Data for BaNaHfBiO6 (F-43m): mean nearest-neighbour distance against strain along [110] under uniaxial stress

Calculations with PBE in VASP were used to determine the strain along [110] under uniaxial stress at which the mean nearest-neighbour distance of BaNaHfBiO6 (F-43m) reaches 2.248 Å, within 0.002 Å. No settings other than -2.25, -1.5, -0.75 and 0 % were considered in the calculations.

The search is started at 0 %, where 2.252 Å is obtained.

The next run used -1.5 %, which gave 2.228 Å. This setting was chosen on the side indicated by physics, since stretching a crystal usually moves its atoms apart and the preceding value was too high.

The target is enclosed by the runs at -1.5 % and 0 %. The intermediate setting -0.75 % is therefore used, and 2.243 Å is obtained.

No setting met the tolerance. The target 2.248 Å lies between the results for the neighbouring settings -0.75 % and 0 %, but neither result falls within the tolerance. The closest result, 2.252 Å, was obtained with 0 %. A linear interpolation between the two results reaches the target at about -0.33 %.